In this exercise, the pressure is varied until the density of states near the Fermi level of Fe4Te3S (I4mm) lies within 0.007 states/eV per atom of 0.525 states/eV per atom. The density of states near the Fermi level is calculated with r2SCAN+rVV10 in VASP. The crystal structures were relaxed beforehand with PBE+D3(BJ), a different method from the one used for these values. Runs can only be set up at the following settings: 0, 3, 6 and 12 GPa.

A first calculation at 3 GPa yields 0.570 states/eV per atom. This is too high, and a single run does not show which way to go, so a second run is made at 0 GPa. It gives 0.594 states/eV per atom. The last two runs, joined by a straight line, point to about 8.6 GPa. At 6 GPa, the nearest setting available, the result is 0.523 states/eV per atom. That is close enough to 0.525 states/eV per atom to lie within the tolerance, so the search stops after three runs.